Volume per atom of Al2BAsN4 (Pm) as a function of biaxial strain in the (001) plane

At which biaxial strain in the (001) plane does the volume per atom of Al2BAsN4 (Pm) reach 9.673 Å³, within 0.010 Å³? We answer this with PET-OMat-S calculations in UPET 0.3.1. The calculations can be run at -0.75, 0, +0.75 and +1.5 % and at no other settings.

The first run, at 0 %, gives 9.755 Å³.

So far the result is too high. It is known that stretching a crystal usually gives it more volume, so -0.75 % is the next setting to try. It gives 9.668 Å³.

This meets the target of 9.673 Å³ within tolerance, and the search ends after two runs in total.